We sought the thickness of a film with (110) faces at which ZnBeO2 (I-42d) had an electron affinity of 3.666 eV, within 0.006 eV, and answered the question with PBE in VASP. No settings other than 4.6, 6.1, 7.6 and 9.1 Å could be used for the runs.

At 7.6 Å, the first calculation yielded 3.639 eV. The value was too low. Since one run alone did not indicate the direction, a second one followed at 4.6 Å, giving 3.544 eV. The previous step had been in the wrong direction. A run on the opposite side, at 9.1 Å, gave 3.663 eV. The result was therefore close enough to the target of 3.666 eV, and no further runs were made.

The following table gathers all the runs in the order in which they were made.

| thickness (Å) | electron affinity (eV) |
|---|---|
| 7.6 | 3.639 |
| 4.6 | 3.544 |
| 9.1 | 3.663 |